Choosing the pressure at which Hf2WSiO8 (P3m1) attains a required lattice parameter a

This section looks for the pressure at which the lattice parameter a of Hf2WSiO8 (P3m1) comes to 5.847 Å (to within 0.010 Å). The calculations use PBEsol in Quantum ESPRESSO. Only the settings 0, 2, 4 and 8 GPa are available for calculation.

The search starts at 0 GPa. The result there is 5.900 Å. The current value is too high. It is known that pressure usually shortens the lattice parameters, so the appropriate next step is 4 GPa, for which the value is 5.784 Å.

A linear estimate from the last two runs puts the target at roughly 1.8 GPa. We therefore run at 2 GPa, the closest available setting, and obtain 5.843 Å. Since this is close enough to 5.847 Å, the search ends at this point.